### Target lattice parameter b for Ti4Si3Ge (Pmmm): a search over share of Ti replaced by Nb

The question addressed is which share of Ti replaced by Nb gives Ti4Si3Ge (Pmmm) a lattice parameter b of 4.40 Å to within 0.01 Å. The answer comes from a series of PBEsol calculations in GPAW. No runs can be made between the listed settings, which are 0, 6.25, 12.5 and 25 %.

A first calculation at 0 % yields 4.26 Å.
With the starting setting at the edge of what is available and its result below the target, the search can only proceed in one direction. It moves to 12.5 %, where the calculation returns 4.32 Å.
Drawing a straight line through the two most recent results puts the target near 29.2 %, so the next run uses the closest available setting, 25 %, and obtains 4.41 Å.
The value is close enough to the target, and the workflow ends the search at this point.